### Screening of crystals of three elements for a given electronic permittivity

Task: find which of 10 crystals of three elements has an electronic permittivity of 5.6, within 0.2. The electronic permittivity is calculated for one candidate at a time with PBEsol in VASP.

The candidates and their band gaps, as obtained in earlier calculations, are listed here.

\begin{tabular}{lrr}
\hline
candidate & structure & band gap (eV) \\
\hline
Cs2NaF3 & P-3m1 & 5.45 \\
Mg6Se5S & P-62m & 2.49 \\
Ti2CN4 & P-3m1 & 0.90 \\
KZnF3 & cubic perovskite & 3.62 \\
Cs4I3Br & Im-3m & 3.85 \\
TiGeO3 & P4mm & 1.50 \\
Ti2GeO6 & C2 & 3.81 \\
NbCu3S4 & P-43m & 1.65 \\
TiGe3O8 & P3m1 & 3.21 \\
Si2SnC3 & P3m1 & 0.63 \\
\hline
\end{tabular}

The choice of candidates follows a trend seen earlier for crystals of three elements. Where the band gap is larger, the electronic permittivity is mostly lower. The first candidate is Si2SnC3. Its electronic permittivity comes out as 7.9. This is too high, so a crystal with a larger band gap is next: NbCu3S4, with 1.65 eV. It gives 6.7. Linear estimate from the last two points: band gap about 2.58 eV. The closest remaining candidate is Mg6Se5S, at 2.49 eV, which yields 6.5. The result is too high. TiGe3O8, with a larger band gap (3.21 eV), follows and gives 2.5. Status after four runs: no crystal found. The results and the search rule place the band gap of the wanted crystal between 2.49 eV and 3.21 eV, and no remaining candidate has a band gap there. Closest so far: Mg6Se5S, with 6.5.